# Finding the strain along [0001] under uniaxial stress that sets the volume per atom of MoS2 (P6_3/mmc)

For MoS2 (P6_3/mmc), the strain along [0001] under uniaxial stress is changed until the volume per atom is 18.24 Å³, within 0.02 Å³. All runs are done with r2SCAN+D3(BJ) in VASP. Only the values 0, +0.75, +1.5 and +2.25 % can be sampled in the calculations.

The search begins at +1.5 %, which gives 18.11 Å³.

The last value was too low. It is known that stretching a crystal usually gives it more volume. This points to +2.25 % as the next setting. The run gave 18.24 Å³. The value is within the tolerance. No further runs are needed. The search took two runs.